Here we search among 9 crystals of space group I-42m for one with a formation energy of -3.624 eV/atom, within 0.100 eV/atom. Each candidate is calculated in turn with r2SCAN in the unnamed plane-wave code. The following table summarises what earlier calculations tell us about the mean nearest-neighbour distance of each candidate.

| candidate | mean nearest-neighbour distance (Å) |
|---|---|
| CdAg2GeSe4 | 2.49 |
| MgCu2SiSe4 | 2.37 |
| Ta3NbGa4O16 | 1.97 |
| Au2HgSiTe4 | 2.64 |
| Ca2GaAgSe4 | 2.56 |
| Zr2HfSnO8 | 2.04 |
| BaSrZr2O6 | 2.22 |
| Zn2AlAgTe4 | 2.66 |
| BaZr2PbO6 | 2.23 |

Within crystals of space group I-42m, earlier results show the mean nearest-neighbour distances and formation energies mostly rising together, with a larger mean nearest-neighbour distance usually meaning a higher formation energy. This is what guides our choice.

Ca2GaAgSe4 goes first, with a formation energy of -1.243 eV/atom. The value is too high. BaSrZr2O6 has a smaller mean nearest-neighbour distance, namely 2.22 Å, so it comes next, giving -3.585 eV/atom. This crystal meets the target of -3.624 eV/atom within the tolerance, which ends the search after two runs.